Which of 9 crystals of space group I-4m2 has a band gap of 7.857 eV, within 0.200 eV? To find out, we run B3LYP calculations in VASP, one candidate per run. Just so it's clear where the structures come from, they had been relaxed with r2SCAN beforehand, not with the method used for these values.

What we have to start with is the mean atomic mass of each one:

```
candidate   mean atomic mass (u)
Sc2AsPO8                      27
KScF4                         27
Ga5In3Sb8                    104
Y2VPO8                        32
KAlF4                         24
KGaF4                         31
Mg4CdO5                       29
ScTaSiGeO8                    38
KInF4                         38
```

We can lean on earlier results here. For crystals of space group I-4m2, a higher mean atomic mass mostly comes with a smaller band gap.

First up is Ga5In3Sb8, at 0.339 eV. This undershoots. The search turns to Y2VPO8, whose mean atomic mass is lower at 32 u. The result is 4.869 eV. Below the target. Next is KAlF4, whose mean atomic mass is lower at 24 u, giving 9.092 eV. The result exceeds the target, and the search turns to a higher mean atomic mass. The choice is KGaF4, at 31 u, which yields 7.809 eV. That matches 7.857 eV, so the search ends here after four runs.